Search among crystals of space group F-43m for a given degree of spin polarisation near the Fermi level

The aim was to find which of 9 crystals of space group F-43m had a degree of spin polarisation near the Fermi level of 47.4 %, within 1.0 %. The degree of spin polarisation near the Fermi level was calculated with revTPSS in VASP, one candidate at a time. Structural relaxation had been carried out earlier with a different method, PBEsol.

The candidates and their known values of mean atomic mass were as follows.

| candidate | mean atomic mass (u) |
|---|---|
| MnInNiPd | 83.72 |
| MnInNiAu | 106.36 |
| MnInNiPt | 105.88 |
| NaLaTaFeO6 | 49.47 |
| MnNiPdGe | 73.17 |
| Fe2NiSi | 49.62 |
| MnCoNiGe | 61.30 |
| MnInNiIr | 105.17 |
| MnNiRhGe | 72.29 |

For crystals of space group F-43m, earlier results showed that the degree of spin polarisation near the Fermi level was mostly lower where the mean atomic mass was higher. The search made use of this. The first candidate, MnInNiAu, gave a degree of spin polarisation near the Fermi level of 26.8 %. Since the value was below the target, the search moved to a lower mean atomic mass with MnInNiPd, at 83.72 u, which gave 28.9 %. The value lay below the target. MnCoNiGe, with a lower mean atomic mass of 61.30 u, was calculated next and gave 47.2 %. The result matched the target of 47.4 % within the tolerance, so this crystal was the one sought.